The goal is a crystal with a Fermi velocity of 10.35 ×10⁵ m/s, within 0.20 ×10⁵ m/s, from among 9 crystals of the Cu3Au type. Each candidate is computed separately using WC in GPAW.

The mean atomic mass of each candidate is already known and is listed below.

```
candidate  mean atomic mass (u)
Fe3Ni                     56.56
Cu3Pd                     74.26
MnCu3                     61.39
NbZn3                     72.26
MgAu3                    153.80
Ni3Pt                     92.79
Ag3Pt                    129.67
Ni3Pd                     70.62
MnPt3                    160.04
```

Among crystals of the Cu3Au type, a higher mean atomic mass has mostly gone with a higher Fermi velocity in earlier results. The choice of candidates follows this.

The first candidate is Ni3Pt. Its Fermi velocity comes out as 2.57 ×10⁵ m/s. The result falls short of the target. The next candidate should have a higher mean atomic mass, and MgAu3, at 153.80 u, is chosen. It yields 10.48 ×10⁵ m/s. The result matches the target of 10.35 ×10⁵ m/s within the tolerance. This crystal is the one looked for.